The task is to find the share of Na replaced by Li that puts the volume per atom of Na (bcc) at 30.7 Å³, with a tolerance of 0.8 Å³. We calculate with WC, using SIESTA. The available settings are 0, 37.5, 87.5 and 100 %. There are no runs at any other setting.

We start at 0 %. That gives 36.3 Å³.

We started at one end of the settings and landed too high. So the search continues on the only side left, with 87.5 %, giving 22.4 Å³.

A linear estimate from the last two runs gives about 35 %. The closest available setting is 37.5 %, and it gives 30.6 Å³.

That is close enough to 30.7 Å³, within the tolerance, so the search ends after three runs.

For reference, the runs just described, in the order they were carried out:

<table>
<tr><th>share replaced (%)</th><th>volume per atom (Å³)</th></tr>
<tr><td>0</td><td>36.3</td></tr>
<tr><td>87.5</td><td>22.4</td></tr>
<tr><td>37.5</td><td>30.6</td></tr>
</table>